Which biaxial strain in the (0001) plane brings the isotopically pure lattice thermal conductivity at 300 K of GeC (wurtzite) to 676.95 W/(m K), give or take 10.00 W/(m K)? The answer comes from PBEsol calculations in GPAW 26.7.0. The data set covers -1, 0, +1 and +2 % and no intermediate settings.

The search opens with a run at 0 %, which gives 832.88 W/(m K). One run cannot show the direction, and this one came out too high. The next run, at −1 %, gives 892.64 W/(m K). Drawing a straight line through the last two results puts the target near +2.6 %. The closest setting on offer, +2 %, gives 677.71 W/(m K). With the target of 676.95 W/(m K) met within the tolerance, the search ends.